Goal: find the pressure at which ZnO (zinc blende) has a minimum direct gap of 0.706 eV, within 0.005 eV. We use PBEsol calculations in FLEUR. Values are available at 0, 3, 6, 9 and 12 GPa. Other settings have no entries.

We start at 0 GPa. This gives 0.614 eV. The first run used a setting at one end of the range. Its result was too low. Only settings on one side are left. The next run uses 3 GPa and gives 0.640 eV. Drawing a straight line through the last two results puts the target near 10.6 GPa. The closest setting we can use is 12 GPa. The result is 0.707 eV. The target is met within the tolerance. The search ends after three runs.